Searching among crystals of space group R-3m for a crystal with a chosen maximum zone-centre phonon frequency without LO shift

Target for this search: a maximum zone-centre phonon frequency without LO shift of 148.90 cm⁻¹, within 20.00 cm⁻¹, among 12 crystals of space group R-3m. Candidates are calculated in turn with PET-OMat-S in UPET 0.3.1.

Each candidate's bulk modulus, taken from earlier calculations, appears in the following table.

| candidate | bulk modulus (GPa) |
|---|---|
| ZnPdO2 | 133.4 |
| Pb2TeS | 40.4 |
| Bi2TeSe | 47.3 |
| Nb2Ru3N5 | 286.5 |
| Cs2Rb2PCl | 9.3 |
| Al2Cu2Ag | 110.7 |
| GaIn4Sb4As | 48.3 |
| Ta2Re3 | 280.2 |
| Al7Pt | 84.2 |
| KAsS2 | 46.0 |
| Ni3Ag2P | 147.5 |
| TaNb3C4 | 292.5 |

Among crystals of space group R-3m, a higher bulk modulus has mostly gone with a higher maximum zone-centre phonon frequency without LO shift in earlier results, and the choice here follows this.

The first candidate is ZnPdO2, with a maximum zone-centre phonon frequency without LO shift of 633.31 cm⁻¹.

Since the result is above the target, Pb2TeS is chosen next for its lower bulk modulus of 40.4 GPa. Its result is 153.20 cm⁻¹.

That matches 148.90 cm⁻¹ closely enough, so the search stops after two runs.